Searching among crystals that contain palladium for a chosen density

We look for a crystal with a density of 6.942 g/cm³, within 0.200 g/cm³, among 15 crystals that contain palladium, calculating one candidate after another with PBEsol in the unnamed code. The candidates and their known values of mean atomic mass are these:

```
candidate       structure  mean atomic mass (u)
Pd3Sn              I4/mmm                   109
FeNi3Pd2             P4mm                    74
Na2PdH2            I4/mmm                    31
NiPdB              P4/nbm                    59
Cu2PdO4            I4_1/a                    43
Ni3Pd3Sn2            Pmm2                    92
PdPtSi       half-Heusler                   110
PdRu3Si2Ge2            Pm                    76
Cu3Pd            P6_3/mmc                    74
Pd3PtGe2Sn2            Pm                   112
NiPdSiGe           Pmc2_1                    66
Pd2Si2Ge           I4/mmm                    68
Pd2Mo              I4/mmm                   103
PdPtSiGe           Pmn2_1                   101
Na2AuPdPb2           F222                   127
```

Previous results for crystals that contain palladium suggest a useful rule: where the mean atomic mass is higher, the density is mostly higher too. The search makes use of this. For Pd3PtGe2Sn2, the first crystal calculated, the density is 10.657 g/cm³. To bring the value down, the next choice has a lower mean atomic mass: NiPdSiGe, at 66 u, giving 7.999 g/cm³. A straight line through the last two points suggests a mean atomic mass near 48 u. Of those left, Cu2PdO4 (43 u) comes closest, and yields 6.884 g/cm³. That settles it: this is the crystal that meets the target of 6.942 g/cm³.